The mean nearest-neighbour distance of La2S2O (Pnma) as a function of share of S replaced by Se

The question for La2S2O (Pnma) is at which share of S replaced by Se its mean nearest-neighbour distance reaches 2.614 Å, within 0.002 Å. We answer it with SevenNet-l3i5 calculations in SevenNet. It is worth keeping in mind that the runs are limited to a fixed set of settings, namely 0, 12.5, 50, 75 and 100 %.

Our first run is at 0 %. It gives 2.579 Å. Since the first run, made at the end of the range, gave a value that was too low, every setting that could raise it lies on the same side. We take 12.5 % next and find 2.589 Å.

A straight line through the last two runs reaches the target at about 44 %. The nearest setting available is 50 %, which gives 2.611 Å. The change was in the right direction, yet too small. Going further, to 75 %, gives 2.615 Å. The result therefore meets the target of 2.614 Å within the tolerance, and we end the search.